Search over pressure for the wanted lattice parameter a of KAgIBr (R3m)

The question for KAgIBr (R3m) is at which pressure its lattice parameter a reaches 4.555 Å, within 0.005 Å. We are answering it with PBE calculations in GPAW 26.7.0. Only 0, 0.5, 1 and 1.5 GPa are open to us as settings for the runs.

First up is the run at 0 GPa, which gives 4.596 Å. So far the result is too high. Since pressure usually shortens the lattice parameters, we moved to 0.5 GPa next, and that gave 4.558 Å. With that inside the tolerance, we can stop. The search used two runs altogether.